The question is at which pressure the band gap of H5C9SClO (P-1) reaches 1.13 eV, within 0.01 eV. I answered it with r2SCAN+D3(BJ) calculations in the unnamed code. Only 0, 2, 4 and 8 GPa are available as settings for the runs, so intermediate values can't be checked directly.

I started at 0 GPa and got 1.42 eV.

That first value was too high, and because it came from the setting at the edge of the range, there's just one direction left to try. 4 GPa came next and gave 1.25 eV.

Going by a straight line through the previous two points, the target should be near 6.8 GPa. At 8 GPa, the nearest setting on offer, the result is 1.13 eV.

This one is inside the tolerance, which ends the search.